Among 9 crystals of two elements, we look for a density of states near the Fermi level of 0.45 states/eV per atom within 0.01 states/eV per atom. Candidates are run one after another, with r2SCAN+D3(BJ) in GPAW 26.7.0. Geometries were taken from an earlier relaxation with PBE. The mean atomic mass of each candidate is already known:

```
candidate     structure  mean atomic mass (u)
Mg3Au          P6_3/mmc                 67.47
AlSb          rock salt                 74.37
ZnAg          CsCl type                 86.62
LiAl              Fd-3m                 16.96
Al2Au      antifluorite                 83.64
BaCu           P6_3/mmc                100.44
Be2B       antifluorite                  9.61
LaGa2            P6/mmm                 92.79
InHg               R-3m                157.70
```

In crystals of two elements, a higher density of states near the Fermi level mostly goes with a higher mean atomic mass, according to earlier results. This guides the search. For BaCu, the first candidate, the density of states near the Fermi level is 0.64 states/eV per atom. Too high. Next is Mg3Au, whose mean atomic mass is lower, at 67.47 u. The result is 0.29 states/eV per atom. A straight line through the last two results puts the target at a mean atomic mass of about 82.54 u. Of the remaining crystals, Al2Au comes nearest (83.64 u). It gives 0.29 states/eV per atom. That falls short. A higher mean atomic mass should help, so we take LaGa2 with 92.79 u. It yields 0.45 states/eV per atom. This crystal fits, and the search is done after four runs.